Screening crystals of space group Cm that contain sulfur for a chosen band gap

Among 12 crystals of space group Cm that contain sulfur, we seek one whose band gap is 1.136 eV, to within 0.050 eV. Each candidate is calculated in turn with PBE, using GPAW 26.7.0. Earlier calculations provide the formation energy for every candidate. These values are collected below.

```
candidate	formation energy (eV/atom)
MgZn5S6	-0.918
Zn6TeSO4	-1.062
Ga4TeSe2S	-0.394
In4Se2SBr	-0.386
ZnCrSeS	-0.472
In4Se2SI	-0.342
GeSnS2	-0.314
In4Se2SCl	-0.413
Rb2K2Se3S3	-0.793
Cd6Te5S	-0.474
ZnPb2Se2S	-0.520
Zn3Cd2Se2S3	-0.713
```

Since earlier results for crystals of space group Cm that contain sulfur show that a higher formation energy mostly accompanies a smaller band gap, we let the formation energy guide the choice.

For ZnPb2Se2S, the first candidate, the band gap is found to be 1.072 eV. As the result is too low, we proceed to Zn3Cd2Se2S3, whose formation energy of −0.713 eV/atom is lower. The calculation gives 1.156 eV. The value is within the tolerance of the target, and this crystal is the one sought.